Which of the crystals that contain oxygen has the wanted band gap

The task is to find, among 12 crystals that contain oxygen, one whose band gap is 5.1 eV, within 0.2 eV. I calculate candidates one by one with PBE in VASP. We already have the formation energy for every candidate from earlier calculations. They are:

| candidate | structure | formation energy (eV/atom) |
|---|---|---|
| Hf2SiGeO8 | Cmm2 | −2.7179 |
| Ag2O | Pn-3m | −0.1181 |
| LuB3O6 | C2 | −2.7781 |
| Li2Pt4BiAsO8 | P4mm | −1.0083 |
| Ti3GeO8 | Cmmm | −2.6639 |
| TaNbSb2O10 | P1 | −2.0301 |
| Sr6SiGeO2 | Pmma | −1.3687 |
| VO2 | P3_121 | −2.3731 |
| BaTi2PbO6 | Pmm2 | −2.7157 |
| WPbO4 | I4_1/a | −1.9378 |
| KAs4BrO6 | P6/mmm | −1.3401 |
| Y3ScO6 | R3 | −3.5431 |

Earlier results for crystals that contain oxygen show that those with a higher formation energy mostly have a smaller band gap, and I use that to guide the choice.

The first candidate is WPbO4, with a band gap of 3.3 eV. Since the result lies below the target, I pick LuB3O6, whose formation energy is lower at −2.7781 eV/atom. It gives 5.2 eV. It falls within the tolerance, so this crystal is the one, found after two runs.